The aim of this experiment is to find the number of layers at which BeSnS2 (Cm) has a minimum direct gap of 2.10 eV, with a tolerance of 0.04 eV. The runs use PBE+D3(BJ) in GPAW. Calculations are available only at the following settings: 1, 2, 3 and 4 layers.

Run 1 is made at 2 layers. It gives 2.45 eV.

The value is too high so far. To learn how it responds, the next run is at 1 layer, giving 2.87 eV.

This went the wrong way. A run on the opposite side, at 4 layers, gives 2.11 eV.

This value satisfies the tolerance, so the protocol stops at this point.